This workflow looks for the pressure that brings the mean nearest-neighbour distance of CoNi2Pd3Si3 (I-4m2) to 2.3637 Å, allowing a deviation of 0.0030 Å, and answers the question with PET-OMat-S calculations in UPET 0.3.1. Calculations are limited to a fixed set of settings, namely 0, 3, 6 and 12 GPa.

The first run, at 0 GPa, gives 2.4129 Å. The latest result is too high. The next setting is taken from the side indicated by the fact that pressure usually brings the atoms closer together, so the search proceeds to 3 GPa, where the value is 2.3991 Å. The linear estimate from the last two runs is about 10.7 GPa. Taking the nearest available setting, 12 GPa, the calculation gives 2.3617 Å. Since the result falls inside the tolerance, the search is complete after three runs.